Aim of this series: pick out, from 10 crystals of three elements, a crystal with a band gap of 8.079 eV within 0.200 eV, calculating one candidate at a time with PBE0 in VASP. Structures used here came from an earlier relaxation with PBE. The table gives the known mean atomic mass of every candidate.

```
candidate          mean atomic mass (u)
AlIn2Sb3 (P3m1)                  103.65
Zn5Te3Se2 (I-4m2)                 86.76
AlIn4Sb5 (I-4)                   109.51
Ge3Sn3N8 (P-6)                    49.01
Al2SiO5 (C2/c)                    20.26
In2SbP (P-4m2)                    95.59
Al5GaN6 (R3)                      24.06
SnSiO4 (Pnc2)                     35.13
RbIO4 (F-43m)                     46.06
Al5GaN6 (P31m)                    24.06
```

Earlier results for crystals of three elements showed that those with a higher mean atomic mass mostly had a smaller band gap. This guided the choice of candidates. The search began with Ge3Sn3N8. Result: 2.547 eV. The last result was below the target. Next was Al2SiO5, chosen for its lower mean atomic mass of 20.26 u, and it gave 8.069 eV. Its result lay within the tolerance, so this was the crystal looked for. The search ended after two runs.